At what biaxial strain in the (11-20) plane does the band gap of NaS (P6_3/mmc) reach 1.245 eV, to within 0.003 eV? Calculations with PBEsol in VASP answer the question. Any answer has to come from a short list, since runs are available at -3, -1.5, 0, +1.5 and +3 % and nowhere in between.

The opening run is made at 0 % and returns 1.227 eV. This is below the target, but one run alone cannot say in which direction to move. A second run at +3 % gives 1.065 eV. That was the wrong direction, so the next run is on the other side, at -1.5 %, and gives 1.237 eV. The last step went the right way but not far enough, so the next run is at -3 %, further on. It gives 1.245 eV. The result is within the tolerance, so the search finishes after four runs.